Calculations with PBE in CP2K 2026.2 are used to determine the pressure at which Ba3ZrTi2O9 (Pmm2) has a minimum direct gap of 2.54 eV, to within 0.01 eV. No settings other than 0, 4, 8 and 16 GPa were considered in the runs.

We begin at 8 GPa, where the calculation yields 2.52 eV. The value lies below the target. Since one run alone cannot show the direction, we try 16 GPa next and obtain 2.47 eV. Fitting a straight line to the last two results gives an estimate of about 4.8 GPa. The nearest available choice is 4 GPa, where the calculation returns 2.54 eV. This meets the target of 2.54 eV within the tolerance, which concludes the search after three runs.

Taken together, the runs described above are shown in the table that follows, in the order they were completed.

```
pressure (GPa)  minimum direct gap (eV)
8                                  2.52
16                                 2.47
4                                  2.54
```